Using PW91 in VASP, I calculate the ionisation energy of 12 films that contain sulfur one by one until one comes to 4.51 eV, within 0.08 eV. I took crystal structures that had already been relaxed with PBEsol. Here is the band gap of each candidate, as known from previous calculations.

```
candidate,crystal structure,film,band gap (eV)
LiGaS2(10-10),P-3m1,12.2 Å,1.45
Pb3TeSeS(11-20),P3m1,8.7 Å,1.09
CdHgTeS(11-20),P3m1,6.5 Å,1.50
ZnHgSeS(11-20),P3m1,6.0 Å,1.62
Al2S3(10-10),R-3c,5.2 Å,2.97
MgHg2SeS2(100),I-4m2,6.3 Å,1.07
Sn2TeS(11-20),R-3m,4.3 Å,1.14
CdHgS2(11-20),P3m1,8.3 Å,1.41
NaS(10-10),P-62m,17.6 Å,0.32
SnPbTeS(11-20),R3m,6.5 Å,0.37
Al2CS(11-20),R3m,6.9 Å,1.13
Cu2GeS3(010),Cc,16.7 Å,0.45
```

Among films that contain sulfur, earlier results show that a larger band gap mostly comes with a higher ionisation energy. So I use the band gap to decide which candidate to try.

I start with LiGaS2(10-10). The calculation gives 6.31 eV. This is too high, so I take a crystal with a smaller band gap next: NaS(10-10), whose band gap is 0.32 eV. It gives 3.72 eV. The last two results, joined by a straight line, point to a band gap of about 0.66 eV. I pick Cu2GeS3(010), the nearest remaining candidate with 0.45 eV, which gives 5.11 eV. Too high. The next candidate should have a smaller band gap, so I pick SnPbTeS(11-20) (0.37 eV), which gives 4.39 eV. At this point I have to report that the search found nothing. From the rule I followed and the results collected, the band gap of the wanted crystal should lie between 0.37 eV and 0.45 eV. No candidate still on my list has a band gap in that range. For comparison, the closest result was SnPbTeS(11-20)'s, 4.39 eV.